The question is at what biaxial strain in the (0001) plane the mean nearest-neighbour distance of TaN (P-62m) equals 2.0604 Å, give or take 0.0040 Å. Each run is a PBEsol calculation in GPAW. Only a fixed set of settings can be run here: -3, -1.5, 0, +1.5 and +3 %.

At 0 %, the result is 2.0778 Å. So far the result is too high. We know that stretching a crystal usually moves its atoms apart. That points to -1.5 %, which gives 2.0605 Å. That matches 2.0604 Å within the tolerance, so no more runs are needed.